Runs with PBE+D3(BJ) in the unnamed plane-wave code were carried out on In4Te2SeS (P3m1) to find the biaxial strain in the (0001) plane that gives a maximum zone-centre phonon frequency without LO shift of 228.4 cm⁻¹, within 1.0 cm⁻¹. The choice of setting is confined to -3, -2, -1 and 0 %, as runs cannot be performed anywhere else.

A first run was made at -3 %, giving 251.1 cm⁻¹. As the value from the first run, made at the edge of the available settings, was too high, only settings on one side are left to be considered. The run with -2 % gives 243.6 cm⁻¹. According to a straight line through the last two points, the target lies at about 0.0 %. A run at the nearest setting, 0 %, yielded 228.2 cm⁻¹. The tolerance is met, so the search is ended here.